Matching a required electron affinity within a set of sheets that contain tellurium

The question considered is which of 10 sheets that contain tellurium reaches an electron affinity of 3.74 eV, with a tolerance of 0.04 eV. The electron affinity is computed candidate by candidate, with r2SCAN in GPAW. Before the present calculations, each structure was relaxed with PBE+D3(BJ). Each candidate's band gap has already been calculated. The values are given in the table below.

| candidate | form | band gap (eV) |
|---|---|---|
| InTe | single layer | 1.959 |
| Cr2SiGeTe6 | single layer | 0.628 |
| GaTe | parallel, Te over Te | 1.389 |
| Bi2Te2S | 2 layers | 0.795 |
| Bi2Te2Se | turned 180°, Te over Te | 0.975 |
| Hf3Te2SeS3 | single layer | 0.392 |
| HfTeS | parallel, S over a hollow | 0.220 |
| Sb2Te2Se | 3 layers | 0.360 |
| WTeS | 2 layers | 0.551 |
| Sb2Te3 | 2 layers | 0.530 |

In earlier results for sheets that contain tellurium, the electron affinity was mostly smaller when the band gap was larger. This tendency is used to select among the candidates.

1. The first calculation, for Cr2SiGeTe6, yields 4.46 eV.
2. The value is above the target. Next comes a crystal with a larger band gap: GaTe, at 1.389 eV. Its result is 3.89 eV.
3. As the result exceeds the target, the next candidate should have a larger band gap. InTe, with 1.959 eV, yields 3.76 eV.

As the result falls within the tolerance, this crystal is the one the search was for.